# Target strain normal to the plane for MnAu (CsCl type): scan of biaxial strain in the (111) plane

At which biaxial strain in the (111) plane does the strain normal to the plane of MnAu (CsCl type) reach -0.7 % within 0.2 %? Determined by calculations with PBE in VASP. Of all settings, only -3, -1.5, +1.5 and +3 % can be used for runs.

First run at -3 % gives 2.2 %. Current value: too high. Because a crystal that is stretched in a plane usually gets thinner across it, the search moves to -1.5 % and obtains 0.9 %.

By a straight line through the last two runs, the target lies at about +0.3 %. Run at +1.5 %, the nearest available: -0.8 %. That matches -0.7 % within tolerance, and the search stops here, after three runs.